The search is for a crystal among 12 crystals that contain tungsten whose maximum zone-centre phonon frequency without LO shift is 814.62 cm⁻¹, within 20.00 cm⁻¹. Candidates are calculated one at a time with PBEsol in VASP 6.6.1.

The search can draw on the mean atomic mass of each candidate, already known and given in the table below.

\begin{tabular}{lrr}
\hline
candidate & structure & mean atomic mass (u) \\
\hline
Li2TiWO6 & R3 & 34.2 \\
WMo & Cmmm & 139.9 \\
Co2AgW & P4/mmm & 102.4 \\
Nb2WMo & Cmmm & 116.4 \\
CdWN2 & P6\_3/mmc & 81.1 \\
NiW & P4/mmm & 121.3 \\
ZrAl6W & P4/mmm & 54.6 \\
HfWO5 & Pmn2\_1 & 63.2 \\
ScWO4 & Cmmm & 48.8 \\
Nb2WCN2 & P-6m2 & 68.3 \\
MnW & CsCl type & 119.4 \\
WO3 & ReO3 type & 58.0 \\
\hline
\end{tabular}

The choice of candidates rests on earlier results for crystals that contain tungsten: in these, a higher mean atomic mass usually comes with a lower maximum zone-centre phonon frequency without LO shift. The search starts with MnW, which gives 153.93 cm⁻¹. Too low a result calls for a lower mean atomic mass. The choice falls on ScWO4, whose mean atomic mass is 48.8 u, and it gives 818.58 cm⁻¹. The value matches 814.62 cm⁻¹ within the tolerance, so this is the crystal sought.